The task is to find, among 10 crystals of space group P-43m, a crystal whose mean nearest-neighbour distance is 2.457 Å, allowing a deviation of 0.020 Å. We calculate the candidates one after another with AM05 in VASP.

For every candidate the mean atomic mass is already known, as listed in the following table.

```
candidate  mean atomic mass (u)
BeCu3O4                      33
In7Au4Sb                    143
Be4S3O                       19
GaAl3N4                      26
Be4Se3O                      36
Al4SbP3                      40
GaSb3N4                      61
Ga3AlAs4                     67
Cu3AsS4                      49
Be4Te3O                      54
```

Among crystals of space group P-43m, a higher mean atomic mass has mostly gone together with a larger mean nearest-neighbour distance in earlier results. This helps us decide which candidate to try next.

For the first run we choose Be4S3O, and obtain 1.876 Å.

We are below the target, so we look for a higher mean atomic mass. The choice falls on Ga3AlAs4, with 67 u, which gives 2.458 Å.

Its value matches the target of 2.457 Å within the tolerance, so this crystal is the one we sought.